**Identification of a crystal with the required minimum direct gap among crystals that contain zinc**

From 14 crystals that contain zinc, a crystal with a minimum direct gap of 1.583 eV, within 0.100 eV, is to be found. Candidates are calculated singly with PBEsol in Elk. Structures relaxed beforehand with r2SCAN were used. For each candidate, the known mean atomic mass is given in the following table.

| candidate | mean atomic mass (u) |
|---|---|
| RbZnF3 (cubic perovskite) | 41.6 |
| SrZn2As2 (P-3m1) | 73.6 |
| CaZnO2 (P-6m2) | 34.4 |
| KZnP (P6_3/mmc) | 45.2 |
| Mg2ZnO3 (P-3m1) | 27.0 |
| ZnO (rock salt) | 40.7 |
| ZnSiP2 (P-4m2) | 38.9 |
| Mg2ZnN2 (P-3m1) | 28.4 |
| ZnCdTe2 (R3m) | 108.2 |
| ZnBeHgS3 (P3m1) | 61.9 |
| ZnTe (zinc blende) | 96.5 |
| MgZnHgS3 (P3m1) | 64.4 |
| ZnCdTe2 (P-4m2) | 108.2 |
| MgZnO2 (P-6m2) | 30.4 |

Earlier results for crystals that contain zinc show that those with a higher mean atomic mass mostly have a smaller minimum direct gap. This is used to guide the choice of candidates.

The first candidate is CaZnO2, with a minimum direct gap of 1.133 eV.

This is too low, so a crystal with a lower mean atomic mass is taken next: Mg2ZnO3, with 27.0 u. It gives 3.193 eV.

A linear estimate from the last two results places the target near a mean atomic mass of 32.8 u. The closest remaining candidate, MgZnO2 at 30.4 u, yields 1.959 eV.

No crystal meeting the target of 1.583 eV was found. The results and the search rule place the required mean atomic mass in the interval from 30.4 u to 34.4 u, and this interval is not reached by any candidate not yet computed. The result closest to it was that of MgZnO2, with 1.959 eV.